Among 10 crystals of space group P3m1, we search for one whose effective electron mass equals 0.292 mₑ to within 0.040 mₑ. Each candidate is calculated in turn with LDA in VASP. Each candidate's band gap is known from earlier calculations. These values are shown below.

| candidate | band gap (eV) |
|---|---|
| LuScO3 | 3.68 |
| Si5GeC6 | 1.65 |
| GaIn3Se3S | 0.41 |
| AlGaIn4N6 | 0.37 |
| LaScO3 | 3.52 |
| AlGaBN3 | 2.87 |
| In4Se3S | 0.30 |
| Al4TeSe2S | 0.60 |
| ZrSi5C6 | 0.67 |
| GeSnS4 | 0.31 |

Earlier results give a useful pointer here: among crystals of space group P3m1, those with a larger band gap tend, in most cases, to have a larger effective electron mass as well. Starting with LuScO3, we obtain an effective electron mass of 0.979 mₑ. As the value is too high, the next candidate should have a smaller band gap. For ZrSi5C6, with 0.67 eV, the calculation gives 0.300 mₑ. This crystal is therefore the one being looked for, and the search stops.